The question is which of 16 crystals of two elements has a mean nearest-neighbour distance of 3.1743 Å, within 0.0300 Å. The mean nearest-neighbour distance is calculated one candidate at a time with PET-OMat-S in UPET 0.3.1.

Below, the candidates are listed with their known mean atomic mass.

| candidate | mean atomic mass (u) |
|---|---|
| HfTi (Cmmm) | 113 |
| Al3Co (P6_3/mmc) | 35 |
| InGe (zinc blende) | 94 |
| In2Co3 (R-3m) | 81 |
| TbN (rock salt) | 86 |
| Mn3Ge (Fm-3m) | 59 |
| Be12Ni (I4/mmm) | 13 |
| AgW4 (Fmmm) | 169 |
| CeS (rock salt) | 86 |
| Co11Rh (Pmm2) | 63 |
| LuHg (CsCl type) | 188 |
| TaCu2 (cubic Laves) | 103 |
| Sc2O3 (P-4m2) | 28 |
| Cd4Pd3 (C2/m) | 110 |
| Ir5Ru3 (Amm2) | 158 |
| InSn (C2/m) | 117 |

The choice of candidates follows a trend seen in earlier results for crystals of two elements. In these, a higher mean atomic mass usually comes with a larger mean nearest-neighbour distance. The first candidate is TaCu2. Its mean nearest-neighbour distance comes out as 2.5830 Å. The target is higher than this result. A candidate with a higher mean atomic mass is therefore chosen. LuHg, at 188 u, gives 3.1574 Å. This is the crystal that was looked for. No further candidates need to be checked.